**Searching crystals of four elements for a target effective electron mass**

Which of 13 crystals of four elements has an effective electron mass of 0.347 mₑ, within 0.030 mₑ? The effective electron mass is calculated with PBEsol in VASP 6.6.1, one candidate at a time.

The table below collects the band gap for every candidate, as found in earlier calculations.

| candidate | structure | band gap (eV) |
|---|---|---|
| InAg2BSe4 | I-4 | 0.5 |
| Cu4SiGeS6 | P1 | 0.5 |
| CaZn2Cd3S6 | P3m1 | 1.4 |
| Y4HfTi3O14 | R-3m | 3.0 |
| Sr2Ga2HgO6 | R-3m | 0.6 |
| Cs2AgAuBr6 | I4/mmm | 0.4 |
| Li2HgSiSe4 | Aem2 | 1.7 |
| CsKPt4Se6 | R3m | 1.0 |
| Cs2KGaCl6 | F-43m | 3.7 |
| GaBSO2 | Ima2 | 1.6 |
| Be3HgSeS3 | P3m1 | 1.1 |
| SiGeSn2O6 | R3 | 2.0 |
| AlGa3Cu4O8 | P-3m1 | 1.1 |

To choose among the candidates, we use what earlier results show for crystals of four elements: a larger band gap mostly comes with a larger effective electron mass. The first candidate is CaZn2Cd3S6, with an effective electron mass of 0.170 mₑ. Since the value lies below the target, we take SiGeSn2O6, whose band gap is larger at 2.0 eV. Its result is 0.879 mₑ. The linear estimate from the last two results is a band gap of about 1.5 eV. The closest remaining candidate is GaBSO2 (1.6 eV). It gives 0.360 mₑ. Since this lies within the tolerance, the search ends with this crystal.